Which strain along [0001] under uniaxial stress brings the volume per atom of MgAlInO4 (R3m) to 11.65 Å³? We accept results within 0.01 Å³. Each run is done with SevenNet 0.13.0 at the SevenNet-l3i5 level. The list of possible settings is fixed: -2.4, -1.2, 0, +1.2 and +2.4 %. Runs at other settings are not possible.

The first run, at -2.4 %, gives 11.43 Å³.

The last result is too low. The relevant physics is that stretching a crystal usually gives it more volume. 0 % lies on the side this suggests. Its result is 11.54 Å³.

A straight line through the last two points hits the target near +2.4 %. Running at +2.4 %, the closest setting, gives 11.65 Å³.

This matches 11.65 Å³ within the tolerance. No further runs are needed.

The runs above are summed up in the next table. Rows follow the order of the runs.

| strain (%) | volume per atom (Å³) |
|---|---|
| -2.4 | 11.43 |
| 0 | 11.54 |
| 2.4 | 11.65 |